On the biaxial strain in the (0001) plane required for a chosen volume per atom in ZnBeS2 (R3m)

This study identifies, by calculation, the biaxial strain in the (0001) plane required for the volume per atom of ZnBeS2 (R3m) to equal 17.61 Å³ within 0.04 Å³. All runs use MACE-MPA-0 as implemented in MACE. Runs are available exclusively at 0, +1, +2 and +3 %, and no intermediate settings were examined.

The first calculation, at +2 %, gives 17.86 Å³. The result to date is too high. It is established that stretching a crystal usually gives it more volume, so the search continues with 0 %, for which a value of 17.33 Å³ is obtained. A straight line through the last two runs reaches the target at approximately +1.1 %. The nearest available setting, +1 %, gives 17.59 Å³. As this matches 17.61 Å³ within the tolerance, the procedure is complete after three runs.